# Strain along [001] under uniaxial stress required for a target uniaxial stress in MgGeO3 (Pnma)

At which strain along [001] under uniaxial stress does the uniaxial stress of MgGeO3 (Pnma) come to -9.22 GPa, to within 0.90 GPa? Calculations with rigid-ion Morse in LAMMPS 22 Jul 2025 are used to find out. Calculations are available only at the following settings: -3, -1.5, +1.5 and +3 %.

At +3 %, the calculated value is 8.67 GPa. The current result is too high. Since more stretching needs more tensile stress, the next run uses -1.5 %, on the side this indicates. It gives -4.82 GPa. The linear estimate is -3.0 %. The next run is therefore at -3 %, and it gives -9.82 GPa. The deviation from the target is within the tolerance, which ends the search.